**Finding a crystal with a set mean nearest-neighbour distance among crystals that contain copper**

Here the question was which of 11 crystals that contain copper reaches a mean nearest-neighbour distance of 2.513 Å, to within 0.010 Å. The candidates were done one after another with PBE in VASP 6.6.1. The mean atomic mass of every candidate was known beforehand. Here it is:

```
candidate,structure,mean atomic mass (u)
Al5Cu4Ag,C2/m,49.7
Cu7SiGe,P3m1,60.6
ErNiCuSi2,I-4m2,69.1
Cu2GePbSe4,I-4,90.4
TiCuSb,P6_3/mmc,77.7
NbCu2,P6_422,73.3
CuPbTe2,P4/mmm,131.5
CuAu2Pt3,C2/m,173.8
AlCuPt2,P4/mmm,120.2
Al3CuIr,P3m1,67.3
Mn2CuAgAs2,P2_1/m,71.9
```

A helpful pattern from earlier work on crystals that contain copper is that those with a higher mean atomic mass mostly have a larger mean nearest-neighbour distance. We can use that to decide which candidate to try. I started with TiCuSb, which gives 2.705 Å. Too high, so the next choice is a crystal whose mean atomic mass is lower. That is Al5Cu4Ag, at 49.7 u, and it comes out at 2.506 Å. That is close enough to 2.513 Å, so the search stops with this crystal.